AlB2N3 (Cm) and the pressure needed for a target volume per atom

To find where the volume per atom of AlB2N3 (Cm) comes to 8.67 Å³, within 0.02 Å³, we vary the pressure and calculate each setting with r2SCAN+rVV10 in VASP. Only the settings 0, 1.5, 3 and 4.5 GPa are available for calculation.

At 0 GPa, the calculation returns 9.11 Å³.

The current value is too high. It is known that pressure lowers the volume per atom, so the search shifts to 1.5 GPa and finds 8.96 Å³.

A linear estimate places the target around 4.4 GPa. We take the nearest setting, 4.5 GPa, and obtain 8.66 Å³.

That meets the target of 8.67 Å³ within the tolerance, so no further runs are needed.